The question was what biaxial strain in the (111) plane brings the density of Li2O (antifluorite) to 2.02 g/cm³, give or take 0.01 g/cm³. I searched for the answer with PBEsol in Quantum ESPRESSO 7.5. Runs are possible only at -1.2, 0, +1.2 and +2.4 %.

I began with 0 %, which gave 2.06 g/cm³.

The last result was too high, and since stretching a crystal usually lowers its density, +2.4 % was the sensible next setting. That run gave 1.99 g/cm³.

A linear estimate from the two latest runs gives about +1.4 %. The nearest available setting is +1.2 %, and there the result was 2.03 g/cm³.

This is close enough to 2.02 g/cm³, and the search ended with that run.